The question is which of 12 crystals that contain carbon reaches a density of 2.71 g/cm³ within 0.50 g/cm³. Each candidate gets its own PET-OMAD-S calculation in UPET. I already have the mean atomic mass for all candidates, as follows.

```
candidate          mean atomic mass (u)
Si3C (Pmma)                          24
HfTaC2 (C2/m)                        96
HfSiC2 (P-4m2)                       58
Li2CN2 (I4/mmm)                      11
Ta3Al4C6 (R-3m)                      56
Ta3Mo3CN5 (P2)                       76
TaWBC (P-6m2)                        97
TaMoCN (P-6m2)                       76
ZrTa3Al2C2 (P3m1)                    89
Ti3AlC (Pm-3m)                       37
HfTaC (R3m)                         124
Si10SnC (C222)                       34
```

For crystals that contain carbon, earlier results suggest that the density is mostly higher when the mean atomic mass is higher. I pick the next candidate with this in mind.

I start with TaMoCN, which gives 10.39 g/cm³. Too high, so I move to a lower mean atomic mass and pick Li2CN2 (11 u). The result is 1.54 g/cm³. Drawing a straight line through the two most recent results, the target corresponds to a mean atomic mass of roughly 20 u. Of the candidates left, Si3C (24 u) is nearest, and its result is 2.59 g/cm³. The result is close enough to 2.71 g/cm³, which makes this the crystal I was after.